# Searching crystals that contain titanium for a given mean nearest-neighbour distance

We're looking among 10 crystals that contain titanium for one with a mean nearest-neighbour distance of 2.18 Å, to within 0.03 Å. We work through them one by one, using LDA in Quantum ESPRESSO. What we do know up front is the mean atomic mass of every candidate:

| candidate | structure | mean atomic mass (u) |
|---|---|---|
| Ti2WSi2 | P4/mbm | 67 |
| TiTaAl2 | Pmmm | 71 |
| TiH2 | I4/mmm | 17 |
| TiTaC2 | P4/mmm | 63 |
| Ba2SrCaTi4O12 | I4/mmm | 39 |
| PbTiO3 | cubic perovskite | 61 |
| Ti2Ni2SiGe | R3m | 52 |
| HfTiAl4 | F-43m | 56 |
| Hf3TiB8 | P6/mmm | 56 |
| TiO2 | P4_2/mnm | 27 |

Here's a helpful pattern: among crystals that contain titanium, the mean atomic mass and the mean nearest-neighbour distance tend to rise together. A higher mean atomic mass mostly means a larger mean nearest-neighbour distance. First up is Hf3TiB8: 1.99 Å. Since the result is below the target, we pick Ti2WSi2 with its higher mean atomic mass of 67 u. That gives 2.44 Å. The linear estimate from the last two results says mean atomic mass should be about 61 u. We take PbTiO3, with 61 u, the closest left, and get 2.10 Å. Fitting a straight line through the last two results, we'd want a mean atomic mass of roughly 62 u. TiTaC2 comes closest among the rest at 63 u. It gives 2.17 Å. So the search stops here: this crystal is the one, found after four runs.